Biaxial strain in the (001) plane as a means to set the density of MnFe3Ni4 (P2/m)

We determine, with PBEsol in VASP 6.6.1, the biaxial strain in the (001) plane at which MnFe3Ni4 (P2/m) attains a density of 8.886 g/cm³ to within 0.020 g/cm³. The accessible settings are restricted to -1.5, -0.75, 0, +0.75 and +1.5 %.

We begin at −0.75 % and obtain 8.930 g/cm³. The result so far is too high. Given that stretching a crystal usually lowers its density, +0.75 % is run next and yields 8.719 g/cm³. Between −0.75 % and +0.75 % lies the target, and at 0 %, between them, the value is 8.823 g/cm³. No setting meets the target of 8.886 g/cm³. It lies between the results for the neighbours −0.75 % and 0 %, both outside tolerance. −0.75 % comes closest, at 8.930 g/cm³, and a straight line between the two gives about −0.44 %.